The task is to find out at which share of Li replaced by Na the lattice parameter a of LiNbO3 (R3c) equals 5.423 Å, within 0.020 Å, using calculations with PBEsol in VASP. The available settings are 0, 25, 50, 75 and 100 %, and runs can only be done at these values.

We start at 25 % and get 5.238 Å. Too low. To see which way the value moves, we need a second run, this time at 50 %. It gives 5.336 Å.

A linear estimate based on the last two runs points to about 72 %. At 75 %, the nearest available setting, the result is 5.420 Å. This result is within the tolerance, and we are done after three runs.